## Finding the share of Ta replaced by Nb that gives TaSi3C4 (P3m1) the wanted lattice parameter a

We want the share of Ta replaced by Nb at which TaSi3C4 (P3m1) has a lattice parameter a of 3.167 Å, within 0.001 Å. The calculations for this are done with GFN1-xTB in tblite. We can only run the calculations at the following settings: 0, 33.3, 66.7 and 100 %. Values in between are not available.

Our first run is at 100 %. It gives 3.175 Å. Here is what we know so far: the first run used the end of the range, and its value is too high. The remaining settings all lie on one side of it. Trying 66.7 % next, we get 3.167 Å. That is close enough to the target of 3.167 Å, so the search stops here after two runs.